**Locating the pressure at which La2O3 (P-3m1) reached the desired change in volume per atom**

In this section, the pressure was sought at which the change in volume per atom of La2O3 (P-3m1) reached -4.5 % to within 0.2 %. The runs were made with r2SCAN in VASP. No settings other than 2, 4, 6 and 8 GPa could be used for the runs.

At 4 GPa, the first calculation yielded -3.2 %. As the result lay above the target and the direction was not yet known, a second run was made at 2 GPa. This gave -1.6 %.

A straight line through the two most recent runs met the target at roughly 5.6 GPa. Since 6 GPa was the nearest available setting, it was taken next. It gave -4.6 %. This result met the target of -4.5 % within the tolerance, which ended the search after three runs.